A crystal with a target band gap among crystals of space group Pm

Among 14 crystals of space group Pm, the aim is one with a band gap of 0.8 eV, within 0.1 eV. Candidates are calculated one after another with G0W0@PBEsol in VASP. These values rest on structures relaxed with PBEsol. For every candidate, the mean atomic mass is known in advance:

```
candidate     mean atomic mass (u)
YSc2AlN4                        33
AlGa2InSb4                      96
Al4SbAs2P                       51
Ga4As3P                         67
AlGa2InAs4                      73
AlGaO3                          29
Al2GaInN4                       37
Al2GaInSe6                      71
Zr2SiGeO8                       34
Al2In2SbAsP2                    68
Al4As3P                         45
NbVO5                           32
ZrHfGeSnO8                      49
Al4SeS3                         35
```

In earlier results for crystals of space group Pm, the band gap was mostly smaller where the mean atomic mass was higher. I took this as the guide for the search. The search begins with YSc2AlN4, whose band gap is 2.6 eV. The result is above the target, so I took Ga4As3P, with a higher mean atomic mass of 67 u. It gives 1.4 eV. Above the target. AlGa2InAs4 has a higher mean atomic mass, 73 u, and gives 1.2 eV. Since the value is too high, the next choice is AlGa2InSb4, whose mean atomic mass is higher at 96 u. The result is 0.8 eV. This crystal is the one being sought, so the search ends after four runs.